Here we search for the pressure that gives ZrAg (P4/nmm) a basal-plane Drude plasma energy of 4.894 eV, with a tolerance of 0.020 eV, by running PBEsol calculations in the unnamed plane-wave code. Runs are available at 0, 3, 6, 9 and 12 GPa and at no other settings.

To begin, we try 12 GPa. The result is 5.052 eV. The value from the first run, made at the end of the range, is too high. The remaining settings all lie on one side, so 9 GPa comes next. It yields 4.974 eV. A linear estimate from the last two runs points to about 5.9 GPa. The nearest setting available is 6 GPa, and there the result is 4.891 eV. We are now close enough to the target of 4.894 eV, and the search is complete after three runs.